I wanted one of 12 crystals that contain manganese with a maximum atomic spin moment of 4.18 μB, within 0.08 μB. The candidates were calculated one by one with PBEsol in VASP 6.6.1. For the geometries, I used structures that had already been relaxed with PBE, a different method.

Earlier calculations give the following density of states near the Fermi level for the candidates:

| candidate | structure | DOS within 0.2 eV of the Fermi level (states/eV per atom) |
|---|---|---|
| MnNiPI | P3m1 | 0.5 |
| MnFeCoPd | Amm2 | 0.9 |
| MnCo2RuSn2 | P-3m1 | 0.5 |
| LiMnS2 | R-3m | 0.4 |
| Mn2CoCuSb2 | R3m | 0.3 |
| NaLiMn2Te4 | Pm | 0.5 |
| MnCo2Ni | Pmm2 | 1.5 |
| Mn2GaCoN | P4/mmm | 0.9 |
| MnHgS2 | P3m1 | 0.0 |
| MnCoNi6 | P4/mmm | 1.2 |
| Mn3Ni3BiP2 | P-6 | 0.7 |
| La2Mn2N3Cl3 | P-6m2 | 0.2 |

Earlier results for crystals that contain manganese show that a higher density of states near the Fermi level mostly goes with a smaller maximum atomic spin moment, so that's a useful guide for picking the next candidate. Starting with MnCoNi6, the calculated maximum atomic spin moment is 3.34 μB. The value falls short, so the search moves to a lower density of states near the Fermi level. Mn3Ni3BiP2, with 0.7 states/eV per atom, comes out at 2.83 μB. Mn3Ni3BiP2 went in the opposite direction to what the density of states near the Fermi level suggested, so the density of states near the Fermi level is only a rough guide. Since the result is below the target, I picked a crystal with a lower density of states near the Fermi level, La2Mn2N3Cl3 with 0.2 states/eV per atom, and got 4.17 μB. It's within the tolerance, so this is the one. Total: three runs.